This report covers a search among 9 crystals of space group R32 for a band gap of 1.75 eV within 0.10 eV. Each candidate is calculated separately with LDA in the unnamed plane-wave code. The candidates and their formation energies, as obtained in earlier calculations, are listed here.

```
candidate      formation energy (eV/atom)
Sr6MgCdIr2O12                      -2.474
BaZrAl2O6                          -3.286
Ta2NbN3                            -1.541
Au5Sn                              -0.058
BaHfAl2O6                          -3.270
BaTiAl2O6                          -3.074
SrSc2ZrO6                          -3.590
MgNbAl2O6                          -2.966
MgAl2SnO6                          -2.770
```

In earlier results for crystals of space group R32, formation energies and band gaps mostly moved in opposite directions: a higher formation energy, a smaller band gap. This trend guides the selection here. The search begins with Ta2NbN3, for which the result is 0.00 eV. This is too low, so a crystal with a lower formation energy is next: MgAl2SnO6, with -2.770 eV/atom. It gives 1.70 eV. The search ends here with this crystal. Total: two runs.